For ReWMo2S8 (P3m1), we want a strain normal to the plane of 1.21 % (within 0.10 %) and ask which biaxial strain in the (0001) plane gives it. Calculations with PBE+D3(BJ) in GPAW were used to find out. The calculations could be done at -2, -1, +1 and +2 % only.

At +2 %, the result is -0.85 %. Our current value is too low. From physics we expect that a crystal that is stretched in a plane usually gets thinner across it. Following that, we chose +1 %, and it gave -0.46 %. The direction was right but the step too short. At -1 %, further along, the result is 0.57 %. From a straight line through the last two runs we expect the target at about -2.2 %. The nearest setting is -2 %, giving 1.19 %. That is within the tolerance, so the search stops here.